We wish to know the strain along [0001] under uniaxial stress at which the band gap of TiSiC2 (P6_3mc) comes to 1.22 eV, give or take 0.01 eV. Calculations with PBE, carried out in GPAW, will settle the question. The calculations can be carried out only at the following settings: -3, -1.5, 0, +1.5 and +3 %.

The opening run is made at 0 %, and it returns 1.19 eV.

Since the result is too low and its trend is not yet known, a second calculation is carried out at +3 %, giving 1.14 eV.

Drawing a straight line through the two most recent results, we expect the target near -1.8 %. We therefore run at -1.5 %, the closest setting to hand, and obtain 1.22 eV.

This meets the target of 1.22 eV within the tolerance, and the search ends after three runs.